This experiment determines, with PBEsol in GPAW 26.7.0, the biaxial strain in the (001) plane at which CsAlO2 (Fd-3m) has a band gap within 0.010 eV of 4.347 eV. Calculations can be carried out at the following settings only: -1, 0, +1 and +2 %.

An initial run at +1 % returns 4.232 eV. The result lies below the target. A single run cannot indicate the direction of change, so a second is made at +2 %, returning 4.137 eV. A straight line through the last two runs reaches the target at about -0.2 %. The nearest available setting is 0 %, which gives 4.311 eV.

The change was in the right sense but too small. A run further along, at -1 %, yields 4.350 eV. With this result inside the tolerance, the search is concluded. Interpolated between neighbouring runs, exactly 4.347 eV falls at about -0.92 %.